Among 11 crystals that contain zinc, we looked for a density of 5.0 g/cm³, within 0.1 g/cm³. The density was computed with PBE in VASP for one candidate at a time.

The known mean atomic mass of every candidate is listed below.

| candidate | mean atomic mass (u) |
|---|---|
| MgZn2Cd2Te5 (C2/m) | 102 |
| YNbZnPd (Pm) | 88 |
| Zn4TeSe2S (Ama2) | 72 |
| Ca2ZnSn (Amm2) | 66 |
| Zn3Cu2O5 (R3m) | 40 |
| Zn2SnPCl3 (P4/mmm) | 55 |
| Sc2ZnO4 (R3m) | 31 |
| ZnCdO2 (Pmc2_1) | 52 |
| Mg5Zn2O7 (I4/mmm) | 26 |
| Zn2SbBr (R-3m) | 83 |
| Ca10ZnCdO12 (C2/m) | 32 |

Among crystals that contain zinc, a higher mean atomic mass mostly goes with a higher density, according to earlier results. This trend guided the search.

1. The first candidate is Ca2ZnSn. Its density is 3.8 g/cm³.
2. The value is too low. The next candidate, YNbZnPd, has a higher mean atomic mass of 88 u and gives 7.7 g/cm³.
3. The linear estimate for the mean atomic mass is 73 u. Among those left, Zn4TeSe2S is closest, at 72 u. Its value is 5.0 g/cm³.

It is therefore the crystal we were looking for. The search took three runs.